We look for the pressure at which Mg4ZnSnO6 (P2/m) has a density of 4.80 g/cm³. A difference of 0.02 g/cm³ is allowed. The runs use SevenNet-l3i5 in SevenNet 0.13.0. The choice is limited to 0, 2, 4 and 6 GPa. A run at a setting in between is not possible.

Our first calculation is at 6 GPa. It yields 4.98 g/cm³.

The last run gives a value that is too high. The next setting follows from the fact that pressure raises the density. It is 2 GPa, and it gives 4.83 g/cm³.

This is closer, but still short of the target. The next run is at 0 GPa, further on. The result is 4.75 g/cm³.

We end with the pair 0 GPa and 2 GPa. They are neighbours, and their results lie on either side of 4.80 g/cm³. Neither is within the tolerance. The closer one is 2 GPa, at 4.83 g/cm³. Along a straight line between the two results, the target would be reached at about 1.2 GPa.

The next table gives every run from this text, from first to last.

<table>
<tr><th>pressure (GPa)</th><th>density (g/cm³)</th></tr>
<tr><td>6</td><td>4.98</td></tr>
<tr><td>2</td><td>4.83</td></tr>
<tr><td>0</td><td>4.75</td></tr>
</table>